### Ru (hcp): finding the right uniaxial strain along z for a target shortest interatomic distance

Task: tune the uniaxial strain along z until Ru (hcp) has a shortest interatomic distance of 2.687 Å, within 0.003 Å. All runs are PBE in the unnamed plane-wave code. The available settings are limited to -3, -2.5, -1.5, -1, -0.5, 0, +0.5, +1, +1.5, +2 and +2.5 %, and the answer must be sought among these.

The first run, at -2.5 %, gives 2.618 Å. With the value too low and knowing that stretching a crystal usually moves its atoms apart, we step over to 0 %. That run gives 2.661 Å. A straight line through the last two runs hits the target at about +1.51 %. The nearest available setting is +1.5 %, which gives 2.687 Å. That is within the tolerance, so the search stops here after three runs.

Below is the full list of runs described above, kept in run order.

| strain (%) | shortest distance (Å) |
|---|---|
| -2.5 | 2.618 |
| 0 | 2.661 |
| 1.5 | 2.687 |